### Finding the biaxial strain in the (001) plane at which Nb3Mo3C4 (P4mm) reaches a given strain normal to the plane

Consider Nb3Mo3C4 (P4mm). Calculations with r2SCAN in VASP are used to find the biaxial strain in the (001) plane at which its strain normal to the plane equals 0.4 %, to within 0.1 %. In this exercise the calculations can be carried out only at the settings -1.6, -0.8, +0.8 and +1.6 %, so the answer must be chosen from among these values.

Starting at -1.6 %, we find 1.0 %. So far the value is too high. Since a crystal that is stretched in a plane usually gets thinner across it, the next setting should lie on the side that corrects this, and we therefore try +0.8 %, which gives -0.5 %.

A linear estimate from the last two points puts the target at roughly -0.64 %, so the next run is at -0.8 %, the nearest setting we can use. It yields 0.5 %. Since this is close enough to the target of 0.4 %, no further runs are needed.

All of the runs described above appear in the following table, kept in their original order.

```
strain (%),normal strain (%)
-1.6,1.0
0.8,-0.5
-0.8,0.5
```